Matching a required substitution energy within point defects in crystals that contain gallium

Among 11 point defects in crystals that contain gallium, one with a substitution energy of 1.92 eV (tolerance 0.20 eV) is sought. The substitution energy is calculated candidate by candidate using LDA in VASP 6.6.1.

The candidates and their change in volume per atom, taken from earlier calculations, are shown below.

```
candidate   crystal structure                      defect  change in volume (%)
ScGaIn4N6                P3m1  Sn-doped, cell of 36 atoms                   0.2
AlGa2InO6                  R3  Sn-doped, cell of 40 atoms                   0.8
Al4Ga2As5P               P3m1  Si-doped, cell of 36 atoms                   0.1
Ga3AlN4                  P3m1  Si-doped, cell of 32 atoms                   5.3
GaAl3As4                  R3m  Pb-doped, cell of 32 atoms                   2.5
GaInO3               P6_3/mmc  Si-doped, cell of 30 atoms                  -2.7
BaMg14Ga                 Amm2  Li-doped, cell of 32 atoms                  -0.5
GaIn3O6                    R3  Si-doped, cell of 40 atoms                  -0.5
Ga3InO6                    R3  Cd-doped, cell of 40 atoms                   2.5
AlGa4As3P2                R3m  Sb-doped, cell of 30 atoms                   1.7
Al3Ga3Sb5P               P3m1  Zn-doped, cell of 36 atoms                  -0.6
```

The choice is guided by earlier results for point defects in crystals that contain gallium: in these, the substitution energy is mostly higher where the change in volume per atom is larger.

1. First, Si-doped Ga3AlN4 is calculated: 7.85 eV.
2. The value is above the target. The next candidate has a smaller change in volume per atom: Sn-doped ScGaIn4N6, at 0.2 %, which gives 0.27 eV.
3. Drawing a straight line through the two latest results gives a change in volume per atom of about 1.3 %. Sb-doped AlGa4As3P2, with 1.7 %, is the nearest of those remaining and gives 0.70 eV.
4. The value is below the target. The next candidate has a larger change in volume per atom: Pb-doped GaAl3As4, at 2.5 %, which gives 2.09 eV.

The search is complete after four runs, as this is the crystal sought.